To find out at which biaxial strain in the (001) plane the density of Mg3ZnO4 (I4/mmm) equals 4.26 g/cm³ to within 0.01 g/cm³, a series of PBEsol calculations was run in ABINIT. Only the settings 0, +1.2, +2.4 and +3.6 % were available for the runs.

At +1.2 %, the first calculation gives 4.39 g/cm³. Physics gives a clear hint here: stretching a crystal usually lowers its density. With the value too high, the next setting to try was +2.4 %, and it produced 4.32 g/cm³.

A linear estimate from the last two runs puts the target near +3.4 %, so I chose the nearest available setting, +3.6 %, where the result is 4.25 g/cm³. The run at +3.6 % gives 4.25 g/cm³, which meets the target of 4.26 g/cm³, so the search ends after three runs.